Goal: a density of 9.117 g/cm³, within 0.300 g/cm³, among 13 crystals of space group Cmmm. Candidates are calculated singly with PBE in VASP.

The table below lists the mean atomic mass of every candidate, known beforehand.

| candidate | mean atomic mass (u) |
|---|---|
| SrSc3Zn | 58 |
| Hg | 201 |
| ZrIn2S2 | 77 |
| Hf5PbO2 | 141 |
| Be3OsC2 | 40 |
| Lu | 175 |
| SiSn4 | 101 |
| Ni3Mo2Si | 66 |
| KRh | 71 |
| TaWC2 | 97 |
| Si3Br | 41 |
| BeS | 21 |
| NaRh | 63 |

Earlier results for crystals of space group Cmmm show that those with a higher mean atomic mass mostly have a higher density. This guides the choice of the next candidate. Starting with BeS, the density comes out as 2.547 g/cm³. Below the target: the next choice is Hf5PbO2, with a higher mean atomic mass of 141 u, giving 9.237 g/cm³. The match is within the tolerance, so the search over crystals is complete.